Selecting one of the crystals that contain fluorine by its mean nearest-neighbour distance

A crystal with a mean nearest-neighbour distance of 2.486 Å, within 0.040 Å, is sought among 11 crystals that contain fluorine. One candidate at a time is calculated with rev-vdW-DF2 in CP2K 2026.2. For all candidates, the mean atomic mass is known in advance, as listed below.

| candidate | structure | mean atomic mass (u) |
|---|---|---|
| NaPF6 | Fm-3m | 20.99 |
| TaNF | P3m1 | 71.32 |
| SrBrF | P4/nmm | 62.17 |
| NaF | rock salt | 20.99 |
| ReAsF | P-6m2 | 93.38 |
| CsBiF4 | R-3m | 69.65 |
| GeH3F | P2_1/c | 18.93 |
| InCuF4 | C2/m | 42.39 |
| BaBiS2F | P4/nmm | 85.89 |
| BrF3 | Cmc2_1 | 34.22 |
| HfAg2MoF12 | Cmmm | 44.88 |

Earlier results are available for crystals that contain fluorine. They show that the mean nearest-neighbour distance mostly rises with the mean atomic mass, so a higher mean atomic mass points to a larger mean nearest-neighbour distance. This guides the selection. Starting with NaF, the result is 2.324 Å. Too low a result calls for a higher mean atomic mass. The candidate BrF3, at 34.22 u, gives 1.893 Å. The result for BrF3 moved away from the target, against the rule of thumb. The mean atomic mass is therefore not all that counts. Since the value is too low, TaNF is taken next for its higher mean atomic mass of 71.32 u. The result is 2.085 Å. The result is below the target. A higher mean atomic mass is chosen next: ReAsF, with 93.38 u, which gives 2.491 Å. This crystal is the one that was sought. Its value matches the target of 2.486 Å within the tolerance.